Tuning the mean nearest-neighbour distance of KPb2PCl2 (P-6m2) by pressure

This entry determines the pressure at which the mean nearest-neighbour distance of KPb2PCl2 (P-6m2) reaches 2.864 Å, within 0.008 Å, using PBEsol calculations in VASP. Of all possible settings, only 0, 2, 4, 6 and 8 GPa are covered by calculations.

The first run, at 0 GPa, gives 2.992 Å. So far the result is too high, and pressure usually brings the atoms closer together. The search therefore moves to 4 GPa, which gives 2.901 Å. A straight line through the last two runs reaches the target at about 5.6 GPa. The nearest available setting is 6 GPa, which gives 2.867 Å. That result meets the target of 2.864 Å within the tolerance, so no further runs are needed.